Using VASP with r2SCAN, we calculate the formation energy of 14 crystals of space group P1 one at a time until one comes within 0.08 eV/atom of -0.57 eV/atom. Each candidate's mean nearest-neighbour distance has been calculated before, and the values are gathered here.

| candidate | mean nearest-neighbour distance (Å) |
|---|---|
| CdHg4Te4Se | 2.76 |
| La9Pd5Pt | 3.00 |
| PtSi3P2 | 2.29 |
| Mg3ZnCd2O6 | 2.00 |
| Hg2GeSnAs3P | 2.46 |
| Zn2Si2SbAsP2 | 2.34 |
| Al6GaBP8 | 2.25 |
| Ta2NbW3C5 | 2.13 |
| YAlIn2N4 | 2.01 |
| Zn2Sn2SbAsP2 | 2.46 |
| MgAg2HgAs2S6 | 2.35 |
| Zn2Ge2SbAsP2 | 2.40 |
| Al4In2WO12 | 1.86 |
| Ge2SnS5O | 2.10 |

The choice is guided by earlier results for crystals of space group P1: those whose mean nearest-neighbour distance is larger mostly have a formation energy that is higher.

We begin with YAlIn2N4, whose formation energy comes out as -0.85 eV/atom.

Since the result is below the target, the next candidate should have a larger mean nearest-neighbour distance. We pick Ta2NbW3C5 (2.13 Å), which gives -0.30 eV/atom.

The last two results, joined by a straight line, suggest a mean nearest-neighbour distance of about 2.07 Å. The closest remaining match is Ge2SnS5O, with 2.10 Å, giving -0.55 eV/atom.

It therefore matches the target of -0.57 eV/atom, and the search is complete.